### Matching a given elastic constant C33 among crystals of space group R3m

Among 13 crystals of space group R3m, the one with an elastic constant C33 of 64.1 GPa, within 10.0 GPa, is sought. Candidates are calculated one after another with PET-MAD-S 1.6, using UPET. The mean nearest-neighbour distance of each candidate, known from earlier calculations, is listed in the following table.

```
candidate    mean nearest-neighbour distance (Å)
NaAgIBr                                    2.969
GaInSbN                                    2.184
Cd3Hg2SeS4                                 2.566
Zn3Cd4Te6Se                                2.689
Zr4Te3SeS4                                 2.664
Ti2V2WC5                                   2.124
ZrMoCN                                     2.210
ZrHfSiN                                    2.382
GaIn4Bi5                                   2.867
TaSiGe2                                    2.438
Mg3PbTe2Se2                                2.876
NaLiBrCl                                   2.710
Si4Ge7Sn3                                  2.470
```

Earlier results for crystals of space group R3m show that a larger mean nearest-neighbour distance mostly goes with a lower elastic constant C33. This tendency guided the choice of candidates. For the first candidate, NaLiBrCl, the elastic constant C33 comes out as 51.9 GPa. The result lies below the target, so Zr4Te3SeS4, whose mean nearest-neighbour distance is smaller at 2.664 Å, is calculated next. It yields 66.9 GPa. As the result lies within the tolerance, the search ended with this crystal.